**Choosing the pressure to tune the density of ScTaSn2O6 (Fm-3m)**

At which pressure does the density of ScTaSn2O6 (Fm-3m) reach 7.423 g/cm³, within 0.030 g/cm³? Calculations with LAK in VASP 6.6.1 answer this. No setting other than 0, 5, 10 and 20 GPa can be run.

At 0 GPa, the starting value is 6.759 g/cm³.

With the value too low and given that pressure raises the density, the search continues at 5 GPa: 6.950 g/cm³.

A straight line through the last two runs reaches the target near 17.4 GPa. The nearest available setting, 20 GPa, gives 7.441 g/cm³.

That matches 7.423 g/cm³ within tolerance, so the search stops here, after three runs.

The runs described above, in sequence:

| pressure (GPa) | density (g/cm³) |
|---|---|
| 0 | 6.759 |
| 5 | 6.950 |
| 20 | 7.441 |